**Selecting from films with (010) faces by electron affinity**

The aim is to find, among 12 films with (010) faces, one with an electron affinity of 2.678 eV, within 0.080 eV. Candidates are calculated one after another with PBE in CP2K 2026.2. The crystal structures were relaxed beforehand with PBEsol.

Earlier calculations give the band gap for each candidate, as listed below.

\begin{tabular}{lrrr}
\hline
candidate & crystal structure & film & band gap (eV) \\
\hline
Ga5SbAs4(010) & Imm2 & 10.2 Å & 0.34 \\
AlGaIn3As5(010) & Cm & 6.3 Å & 0.37 \\
AlHO2(010) & Pnma & 7.1 Å & 3.94 \\
Ga2AsP(010) & Cm & 5.9 Å & 0.95 \\
SiGeO4(010) & P2\_1/c & 4.3 Å & 3.18 \\
Ge4Sn2Te3Se3(010) & Cm & 6.3 Å & 0.51 \\
GaIn4As4P(010) & Imm2 & 8.4 Å & 0.81 \\
Sn2Sb2Te4Se(010) & Cm & 12.2 Å & 0.32 \\
CaC2(010) & C2/c & 6.1 Å & 1.80 \\
La2MgTiO6(010) & P2\_1/c & 5.6 Å & 3.31 \\
TaAlO4(010) & C2/c & 10.0 Å & 3.21 \\
Si2Ge3Sn(010) & Imm2 & 12.1 Å, H-capped & 0.69 \\
\hline
\end{tabular}

Earlier results for films with (010) faces show that those with a larger band gap mostly have a smaller electron affinity. This guides the choice of the next candidate.

GaIn4As4P(010) is calculated first. The result is 3.960 eV.

Too high. The search moves to a larger band gap and takes TaAlO4(010) (3.21 eV). Its result is 3.814 eV.

Since the value is too high, AlHO2(010) is chosen next for its larger band gap, 3.94 eV. It gives 2.643 eV.

This is the crystal the search was aiming for.